I wanted to find the strain along [110] under uniaxial stress at which TaNbTl2O6 (P4/mmm) has a density of 9.759 g/cm³ (tolerance 0.006 g/cm³), so I ran VASP with PBEsol at several settings. Runs are possible only at 0, +1, +2 and +3 %.

The first calculation was at 0 %. It came out at 9.838 g/cm³.

The last result was too high, and since stretching a crystal usually lowers its density, +1 % was the sensible next setting. That run gave 9.798 g/cm³.

The last two runs, joined by a straight line, point to about +2.0 %. I went with +2 %, the closest I could do, which gave 9.757 g/cm³.

This meets the target of 9.759 g/cm³ within the tolerance, and I ended the search after three runs.